To find where the lattice parameter c of GaInP2 (R3m) comes to 20.67 Å, within 0.10 Å, we vary the share of P replaced by Sb and calculate each setting with PBE in VASP 6.6.1. Each candidate setting must come from this list: 0, 25, 50, 75 and 100 %.

A first calculation at 100 % yields 22.31 Å. No setting lies past the first one, and that first run gives a value that is too high. The search therefore turns to the remaining side and tries 50 %, which produces 21.42 Å. A linear estimate places the target around 8 %. We take the nearest setting, 0 %, and obtain 19.93 Å. Drawing a straight line through the two latest points puts the target near 25 %. At 25 %, the nearest setting we can use, the value is 20.73 Å. This result lies close enough to the target of 20.67 Å, and the search ends after four runs.

The table that follows brings the runs together in the order in which we performed them.

```
share replaced (%),c (Å)
100,22.31
50,21.42
0,19.93
25,20.73
```